The task is to find the biaxial strain in its plane that brings the electron affinity of AlCl3 (single layer) to 2.753 eV. A deviation of up to 0.020 eV is accepted. We use PBE in Quantum ESPRESSO 7.5. The available settings are 0, +1, +2 and +3 %. No others can be used.

At +1 %, the first run yields 2.602 eV. The value is too low. A single run gives no direction, so we try 0 %. The result is 2.494 eV. A linear estimate from the last two runs points to about +2.4 %. We run the closest setting, +2 %, and get 2.758 eV. This is close enough to the target of 2.753 eV. The search stops here.